# Which strain along [010] under uniaxial stress brings the volume per atom of TaWTe2S2 (Cm) to its target value

For TaWTe2S2 (Cm) we set out to find the strain along [010] under uniaxial stress at which its volume per atom reaches 22.033 Å³, within 0.020 Å³, by calculation with rev-vdW-DF2 in VASP 6.6.1. Our runs are restricted to 0, +1, +2 and +3 %, which means any answer must come from among these points.

A first run at +2 % yielded 22.163 Å³. The value obtained so far was too high, and since stretching a crystal usually gives it more volume, the search moved to +1 %, which gave 22.030 Å³. That is close enough to the target of 22.033 Å³, and no further runs were needed. Interpolating between the runs, we estimate that exactly 22.033 Å³ would be reached at about +1.02 %.